## Biaxial strain in the (0001) plane as a means of setting the strain normal to the plane of WP (WC type)

The aim is to find, by calculation with PET-OMat-S in UPET, the biaxial strain in the (0001) plane for which the strain normal to the plane of WP (WC type) equals -0.93 % within 0.20 %. Calculations are available at -3, -1.5, +1.5 and +3 % and at no other settings.

Starting at -1.5 % gives a value of 0.97 %. It is known that a crystal that is stretched in a plane usually gets thinner across it. Given a value that is too high, the search turns to +1.5 %, where the result is -0.80 %. Here the result agrees with the target of -0.93 % to within the tolerance, and the search closes after two runs.